The goal was to identify which of 15 films that contain oxygen has an ionisation energy of 9.02 eV to within 0.20 eV. For this purpose, the ionisation energy was calculated with HSE06 in VASP, one candidate after another. The structures entering the calculations were taken from an earlier relaxation with PBEsol.

The table below lists the band gap of each candidate, as known from earlier calculations.

| candidate | crystal structure | film | band gap (eV) |
|---|---|---|---|
| LaYSc2O6(010) | Cm | 3.5 Å | 4.2 |
| Cu2O(111) | Pn-3m | 9.8 Å | 1.9 |
| GeSnO4(001) | P-42_1m | 18.3 Å | 1.8 |
| In2O3(0001) | R-3c | 4.8 Å | 2.6 |
| HfNb2O6(001) | P4_2/mnm | 4.5 Å | 3.0 |
| TiO2(010) | Pnma | 3.7 Å | 5.1 |
| MoSnO4(110) | I4_1md | 4.7 Å | 3.8 |
| SnO2(0001) | P3_121 | 8.3 Å | 3.3 |
| ThHfAg2P2O2(100) | – | 8 Å, Hf at the surface | 0.8 |
| Gd2O3(11-20) | – | 7 Å, Gd at the surface | 3.7 |
| GeO2(100) | P4_12_12 | 9.9 Å | 5.0 |
| ScAl2InO6(010) | P2_1/c | 7.7 Å | 4.0 |
| TeO2(100) | P4_32_12 | 9.6 Å | 3.9 |
| TaNbO5(010) | Cm | 9.6 Å | 3.5 |
| HfTiO4(010) | Pc | 14.2 Å | 4.3 |

Since earlier results for films that contain oxygen show that a higher ionisation energy is mostly found where the band gap is larger, the search was directed accordingly.

The initial calculation, for GeSnO4(001), gives 7.07 eV. This is below the target, so we turned to a crystal with a larger band gap, namely SnO2(0001) (3.3 eV), which gives 8.58 eV. A straight line through the last two results puts the target at a band gap of about 3.7 eV. Of those left, Gd2O3(11-20) comes nearest (3.7 eV), and it gives 5.00 eV. The value for Gd2O3(11-20) departs further from the target, against the expected trend, so the band gap evidently does not determine the outcome on its own. We nevertheless continued the search. As the value lies below the target, the search continued with TiO2(010), which has a larger band gap of 5.1 eV and gives 8.90 eV. This crystal is therefore the one sought, and the search ended after four runs.